Calculations with PBEsol in the unnamed plane-wave code are used to find, among 10 crystals of space group I4/m that contain nitrogen, one whose density is 4.3 g/cm³ within 0.1 g/cm³. Candidates are taken one at a time. For every candidate, the mean atomic mass is known in advance:

```
candidate  mean atomic mass (u)
Ta4N5                      88.2
Sc4InN5                    36.5
Y4HfN5                     60.4
HfTi4N4                    47.3
Sc4AlN5                    27.7
ZrTi4N5                    35.3
Sc4GaN5                    32.0
Nb5CN4                     53.3
LuSc4N5                    42.5
YSc4N5                     33.9
```

For crystals of space group I4/m that contain nitrogen, previous results indicate that the mean atomic mass and the density tend to rise together, a higher mean atomic mass mostly accompanying a higher density. The next candidate is chosen with this in mind.

1. Beginning with Ta4N5, the result is 13.3 g/cm³.
2. The value is too high. A crystal with a lower mean atomic mass is taken next, Sc4AlN5 (27.7 u), and gives 4.3 g/cm³.

Being within the tolerance, this crystal satisfies the search, and no further candidates are examined.